# Matching a required maximum zone-centre phonon frequency without LO shift among crystals of space group P3m1

Which of 11 crystals of space group P3m1 reaches a maximum zone-centre phonon frequency without LO shift of 772.07 cm⁻¹, within 20.00 cm⁻¹? Candidates are calculated one after another with PET-OMAD-S in UPET 0.3.1.

Each candidate's mean atomic mass is known in advance:

```
candidate   mean atomic mass (u)
Cd4SeS3                       78
ScInPN                        51
Al3GaIn4N8                    45
GePbC                         97
Ga2AsP                        61
Bi8Se3S                      162
Zn2BeS3                       39
YSc2Al3N6                     29
ZrNbCN                        53
Mg3Pb3SeS5                    78
Si3PbC4                       42
```

For crystals of space group P3m1, earlier results link a higher mean atomic mass to a lower maximum zone-centre phonon frequency without LO shift in most cases. This trend guides which candidate comes next.

The search starts with Si3PbC4: maximum zone-centre phonon frequency without LO shift is 881.95 cm⁻¹. The value is too high. ZrNbCN, whose mean atomic mass is higher at 53 u, gives 701.52 cm⁻¹. Estimating linearly, the target corresponds to a mean atomic mass of about 49 u. ScInPN, at 51 u, is run next and gives 466.34 cm⁻¹. ScInPN shifted the value the wrong way. Mean atomic mass does not account for everything here. Al3GaIn4N8 follows, chosen for its lower mean atomic mass of 45 u. Result: 776.22 cm⁻¹. This is close enough to 772.07 cm⁻¹. The crystal sought has been found after four runs.